## Which value of the biaxial strain in the (001) plane gives ZrSiS (P4/nmm) the required density

The task: find the biaxial strain in the (001) plane at which ZrSiS (P4/nmm) has a density of 5.19 g/cm³, give or take 0.02 g/cm³. Each trial is a PBEsol calculation run in Quantum ESPRESSO 7.5. The available settings are limited to -2.4, -1.2, 0, +1.2 and +2.4 %.

Run one is at +2.4 % and yields 4.89 g/cm³. With the result too low, we use a piece of physics: stretching a crystal usually lowers its density. That puts the next setting at 0 %, and the calculation gives 5.06 g/cm³. Since the last change went the right way but not far enough, the next setting is −1.2 %. It gives 5.14 g/cm³. Using a linear estimate through the last two points gives about −2.0 %. The nearest setting is −2.4 %, and there the value is 5.22 g/cm³. The search ends without a match. The target of 5.19 g/cm³ falls between −2.4 % and −1.2 %, two neighbouring settings, and neither is close enough. The better of them is −2.4 %, at 5.22 g/cm³. A straight line between their results crosses the target at about −2.0 %.

The runs described above are summarised below, from first to last.

| strain (%) | density (g/cm³) |
|---|---|
| 2.4 | 4.89 |
| 0 | 5.06 |
| −1.2 | 5.14 |
| −2.4 | 5.22 |